Using PET-OMAD-S in UPET 0.3.1, we look for the share of Lu replaced by Zr that brings the lattice parameter a of LuB2 (P6/mmm) to 3.1643 Å, within 0.0008 Å. What we have to work with is a fixed set of settings, namely 0, 33.3, 66.7 and 100 %.

Our opening run at 100 % yields 3.1557 Å. An extreme setting was tried first, and its value is too low. The search therefore moves to the remaining side, starting with 66.7 %, which yields 3.1588 Å.

Following a straight line through the last two results lands us near 8 %. Running at the closest setting, 0 %, we get 3.1714 Å. From the last two runs, a straight line suggests about 38 %. So 33.3 % is next, being the nearest we have, and it comes out at 3.1642 Å. That result is within the tolerance, and the search ends.